### A crystal with a given band gap among crystals of two elements

Task: find which of 12 crystals of two elements has a band gap of 3.8 eV within 0.2 eV, calculating the band gap with evGW0@r2SCAN in VASP 6.6.1 for one candidate at a time. The crystal structures were relaxed beforehand with r2SCAN.

Candidates with their known mean atomic mass:

| candidate | structure | mean atomic mass (u) |
|---|---|---|
| BeSe | zinc blende | 43.99 |
| Ag2Se | Cmcm | 98.24 |
| MgS | P4_2/mnm | 28.18 |
| SiC | P6_3mc | 20.05 |
| GeO2 | Fd-3m | 34.88 |
| Al2O3 | C2/m | 20.39 |
| MgTe | rock salt | 75.95 |
| SiSe2 | C222_1 | 62.01 |
| ZnS | R3m | 48.72 |
| TiO2 | Fd-3m | 26.62 |
| MgTe | P4_2/mnm | 75.95 |
| Ag2Te | Cmcm | 114.45 |

In earlier results for crystals of two elements, mean atomic masses and band gaps mostly move in opposite directions, a higher mean atomic mass going with a smaller band gap. This guides the choice.

For MgTe (rock salt), tried first, the band gap comes out at 1.5 eV. Too low, hence BeSe, with mean atomic mass 43.99 u, which is lower. It gives 3.9 eV. This matches 3.8 eV within the tolerance, so this crystal is the one looked for.